The aim here is to find the pressure at which the band gap of AlBN2 (Pmm2) comes to 4.61 eV, within 0.01 eV. Each step is a GLLB-SC calculation run in GPAW. We take the structures as relaxed with r2SCAN+D3(BJ), a separate method from the one behind the tabulated values. Since calculations could be done at 0, 1.5, 3 and 4.5 GPa only, the question must be answered among these values.

Starting at 0 GPa, we find 4.59 eV.

3 GPa comes next, because the first run sat at an extreme of the range and fell short. It gives 4.64 eV.

Fitting a straight line to the last two runs puts the target at about 1.2 GPa. We take 1.5 GPa, as close as we can get, and find 4.61 eV.

This lies within the tolerance, so 4.61 eV counts as reached after three runs in total.